Among 11 crystals that contain boron, one is sought whose shear modulus lies within 7 GPa of 82 GPa. Candidates are calculated one after the other, using PET-OMat-S in UPET.

The table lists the mean nearest-neighbour distance of each candidate, taken from earlier calculations.

```
candidate    structure  mean nearest-neighbour distance (Å)
AlGaIn2BSb5         C2                                 2.56
Co3NiB2           Fmm2                                 2.12
VCr3B3C           Amm2                                 1.95
Al6GaBP8            P1                                 2.25
Sc3B5N8             C2                                 1.58
AlBSb2           P-4m2                                 2.44
In3BP4           P-43m                                 2.24
BN            wurtzite                                 1.57
Zr3VB4              Pm                                 2.12
Ti2Ta4NbVB8       C2/m                                 2.25
InB4PN4            R3m                                 1.68
```

Earlier data on crystals that contain boron link the mean nearest-neighbour distance to the shear modulus. A larger mean nearest-neighbour distance there mostly means a lower shear modulus. This directs the search.

1. Starting with InB4PN4 gives 43 GPa.
2. Too low. BN is chosen next for its smaller mean nearest-neighbour distance of 1.57 Å. The result is 376 GPa.
3. By a straight line through the last two results, the target lies at a mean nearest-neighbour distance of about 1.67 Å. Among those not yet calculated, Sc3B5N8 is closest, with 1.58 Å. Its result is 56 GPa.

This search ends with no crystal found. It used three runs. The wanted mean nearest-neighbour distance is expected between 1.57 Å and 1.58 Å, based on the results and the search rule. The candidates not yet computed all fall outside that range. The best result is 56 GPa, obtained for Sc3B5N8.